## Search for a target defect formation energy among scandium vacancies in crystals that contain scandium

Which of 13 scandium vacancies in crystals that contain scandium has a defect formation energy of 1.606 eV, within 0.400 eV? Candidates are calculated one at a time with MACE-MPA-0 in MACE.

Earlier calculations provide the maximum shift of a host atom for all candidates, as listed below.

| candidate | crystal structure | defect | max. shift of a host atom (Å) |
|---|---|---|---|
| YSc | WC type | Sc vacancy, −2.4% biaxial strain in the (0001) plane, cell of 35 atoms | 0.1 |
| Sc2GaInO6 | R3 | Sc vacancy (site 1 of 2), cell of 39 atoms | 0.3 |
| YSc2AlN4 | R3m | Sc vacancy (site 2 of 2), cell of 31 atoms | 0.1 |
| Sc7AlN8 | Cmmm | Sc vacancy (site 1 of 3), cell of 31 atoms | 0.2 |
| ScGaIn2O6 | R3 | Sc vacancy, cell of 39 atoms | 0.2 |
| Sc2AlGaO6 | R3 | Sc vacancy (site 2 of 2), cell of 39 atoms | 0.3 |
| ScAlInN3 | P3m1 | Sc vacancy, cell of 23 atoms | 0.1 |
| Sc2MnSe4 | spinel | Sc vacancy, cell of 27 atoms | 0.2 |
| ScAlIn2N4 | C2/m | Sc vacancy, cell of 31 atoms | 0.2 |
| Y3Sc4InN8 | Pm | Sc vacancy (site 3 of 4), cell of 31 atoms | 0.2 |
| Sc3AlGaN5 | Cm | Sc vacancy (site 2 of 3), cell of 29 atoms | 0.2 |
| ScAg | CsCl type | Sc vacancy, cell of 31 atoms | 0.1 |
| Sc2GaIn2N5 | R3m | Sc vacancy (site 1 of 2), cell of 29 atoms | 0.2 |

Earlier results for scandium vacancies in crystals that contain scandium show that those with a larger maximum shift of a host atom mostly have a higher defect formation energy. This was used to guide the choice.

The Sc vacancy in Sc7AlN8 is calculated first. Its defect formation energy is 8.380 eV.

The result is too high, so a crystal with a smaller maximum shift of a host atom is chosen next: the Sc vacancy in YSc, with 0.1 Å. It gives 1.699 eV.

The result matches the target of 1.606 eV, so this is the crystal sought. The search took two runs.